Search among films with (001) faces for a given electron affinity

Goal: find which of 12 films with (001) faces has an electron affinity of 1.1 eV, within 0.2 eV. The electron affinity is calculated for one candidate at a time with HSE06 in VASP 6.6.1. These calculations use structures previously relaxed with PBEsol. From earlier calculations, band gap for each candidate is as follows.

| candidate | crystal structure | film | band gap (eV) |
|---|---|---|---|
| Rb2CaH3F(001) | – | 15 Å, F at the surface | 3.7 |
| MgO(001) | rock salt | 12.6 Å | 5.0 |
| KCl(001) | – | 12 Å, K at the surface | 6.2 |
| NaAgCl2(001) | – | 11 Å, Na at the surface | 3.3 |
| NaBH4(001) | P4_2/nmc | 11.6 Å | 6.9 |
| CsRbCl2(001) | – | 14 Å, Rb at the surface | 5.9 |
| Ge2SnO6(001) | C2/c | 5.3 Å | 2.7 |
| Ta2O5(001) | C2/c | 5.4 Å | 4.0 |
| SiGe2Br(001) | – | 10 Å, H-capped, Br at the surface | 1.4 |
| NiWO4(001) | P2/c | 7.4 Å | 3.2 |
| AgCl(001) | – | 8 Å, Ag at the surface | 2.5 |
| InS(001) | Pnnm | 7.9 Å | 2.0 |

In films with (001) faces, band gap is a useful guide, since earlier results mostly pair a larger band gap with a smaller electron affinity. NiWO4(001) is calculated first and gives 4.7 eV. That is too high, so the next candidate should have a larger band gap: NaBH4(001), with 6.9 eV, which gives 0.8 eV. The last two results give a linear estimate of about 6.6 eV for the band gap. Among the remaining crystals KCl(001) is closest, at 6.2 eV. It gives 1.0 eV. Close enough to 1.1 eV, so this crystal is the one looked for.